## Search for a target elastic constant C11 among crystals that contain tellurium

Aim: find which of 12 crystals that contain tellurium reaches an elastic constant C11 of 90 GPa, give or take 2 GPa. Method PBEsol+D3, program SIESTA, one crystal at a time.

For each candidate the volume per atom is already known from earlier calculations, as follows.

| candidate | structure | volume per atom (Å³) |
|---|---|---|
| Zn4TeS3 | P3m1 | 20.6 |
| ZnCdTe2 | P3m1 | 30.9 |
| Al2TeSe | R3m | 27.4 |
| P2Te2Se | R-3m | 23.5 |
| Cd4TeSe3 | P-43m | 29.0 |
| Mg3Te2S | I-4m2 | 28.8 |
| Zn3Te2S | I-4m2 | 24.0 |
| InBiTeSe2 | R3m | 27.3 |
| Zn4TeSe3 | P-43m | 23.6 |
| Mg2HgTe2Se | I-4m2 | 30.9 |
| InTe | P6_3/mmc | 34.8 |
| Mg4TeS3 | P3m1 | 24.8 |

For crystals that contain tellurium, earlier results suggest that the elastic constant C11 is mostly lower where the volume per atom is larger. I pick candidates on that basis.

First candidate: ZnCdTe2. Its elastic constant C11 comes out as 72 GPa.

That is below the target. I move to a smaller volume per atom and take Al2TeSe (27.4 Å³), which gives 81 GPa.

The linear estimate from the last two results is a volume per atom of roughly 23.9 Å³. The closest remaining candidate is Zn3Te2S, at 24.0 Å³. Result: 109 GPa.

Taking the last two results as a straight line, the target lies at a volume per atom near 26.3 Å³, so I calculate InBiTeSe2 (27.3 Å³) next: 89 GPa.

This crystal meets the target of 90 GPa, and the search is over.